For Y2CoAgBi2 (R3m), we search for the biaxial strain in the (0001) plane at which the mean nearest-neighbour distance equals 2.787 Å within 0.001 Å. All runs use MACE-MPA-0 in MACE. The set of possible settings consists of -2, -1, 0, +1 and +2 % and nothing in between.

The first run, at 0 %, gives 2.785 Å.

The current result is too low. We use the fact that stretching a crystal usually moves its atoms apart and choose +2 % as the next setting. This run gives 2.791 Å.

A straight line through the last two runs reaches the target at about +0.7 %. The nearest available setting, +1 %, gives 2.790 Å.

Neither 0 % nor +1 % gives a result within the tolerance, although the target 2.787 Å lies between them and no setting exists in between. The best available choice is 0 %, with 2.785 Å. A linear estimate puts the target near +0.4 %.